The aim of this search is the pressure that brings the lattice parameter a of MgZnO2 (P3m1) to 3.248 Å within 0.003 Å. All runs use PBEsol in Quantum ESPRESSO. Runs are possible only at 0, 2.5, 5 and 10 GPa, so the answer has to come from these settings.

My first calculation was at 0 GPa. The result is 3.265 Å.

The value so far was too high. Since pressure usually shortens the lattice parameters, I moved to 2.5 GPa, on the side this points to, and obtained 3.249 Å.

With that, the target of 3.248 Å is met within the tolerance, after two runs in total.